Using PBE in VASP 6.6.1, I search for the biaxial strain in the (100) plane that gives NbInPb2O6 (Amm2) a band gap of 2.76 eV, with a tolerance of 0.01 eV. The available settings are -2, -1, 0, +1 and +2 %. I cannot run the calculation at any other value.

I start at 0 %, which gives 2.68 eV. Too low so far. I need a second point to see the direction, and the run at -2 % gives 2.79 eV.

Drawing a straight line through the last two points, I expect the target at about -1.5 %. The run at -1 %, the nearest setting, gives 2.76 eV. With that, the target is met and no further runs are needed.